# Matching a wanted formation energy with one of the crystals that contain yttrium

We look for a formation energy of -0.68 eV/atom, within 0.10 eV/atom, among 12 crystals that contain yttrium, calculating one candidate at a time with PBE in VASP. The table below lists the mean nearest-neighbour distance of every candidate, taken from earlier calculations.

| candidate | structure | mean nearest-neighbour distance (Å) |
|---|---|---|
| Y2Ge2O7 | Fd-3m | 2.000 |
| YInSeO | Pmm2 | 2.479 |
| YSc2In2N5 | I4mm | 2.281 |
| YAlAu | half-Heusler | 2.860 |
| YGaTl | P-62m | 2.905 |
| Y4AlInN6 | Pmmm | 2.332 |
| CaY6Ag | P-6m2 | 3.477 |
| LuYBiP | R3m | 2.888 |
| Y2Si2O7 | C2/m | 1.756 |
| YCd4SbO4 | P4/mmm | 2.346 |
| YAgTe2 | P-42_1m | 2.937 |
| YZrFe2Co2 | Imm2 | 2.613 |

Earlier results show a rule for crystals that contain yttrium: if the mean nearest-neighbour distance is larger, the formation energy is mostly higher too. The choice follows this rule.

The first candidate is CaY6Ag, with a formation energy of 0.11 eV/atom.

Too high. We pick a crystal with a smaller mean nearest-neighbour distance, YGaTl (2.905 Å), and get -0.36 eV/atom.

From the last two results, a linear estimate gives a mean nearest-neighbour distance of about 2.516 Å. We take YInSeO, the nearest remaining crystal at 2.479 Å, and get -1.61 eV/atom.

The last two results give a linear estimate of about 2.796 Å for the mean nearest-neighbour distance. Of the remaining crystals, YAlAu, at 2.860 Å, is nearest, and it gives -0.61 eV/atom.

So this is the crystal we wanted, found after four runs.